Using PBEsol in VASP, we search for the pressure that brings the mean nearest-neighbour distance of Ru3Mo2 (P3m1) to 2.6402 Å, accepting any result within 0.0010 Å. The calculations can be done at 0, 4, 8 and 12 GPa and at no other settings.

A first run at 4 GPa yields 2.6589 Å. Our current value was too high. Physics helps here: pressure usually brings the atoms closer together. That fixes the side of the next setting, 12 GPa, and the run there gave 2.6405 Å. The value is within the tolerance, and we stopped the search at this point, after two runs in total.